The aim here is to find the share of S replaced by Te for which CaMg2S3 (P-3m1) has a mean nearest-neighbour distance of 2.6547 Å, within 0.0080 Å, using PBEsol calculations in the unnamed plane-wave code. Runs are limited to 0, 16.7, 50, 83.3 and 100 %, and no intermediate settings are available.

At 0 %, the starting point, the result is 2.6403 Å.

At the extreme setting used first, the value was too low. Settings on one side are therefore the only ones left, and 50 % was tried next. It gave 2.7045 Å.

Drawing a straight line through the two most recent points gives about 11 % for the target. The closest setting we can use is 16.7 %, and it yields 2.6594 Å.

This lies within the tolerance, and the search is complete after three runs in total.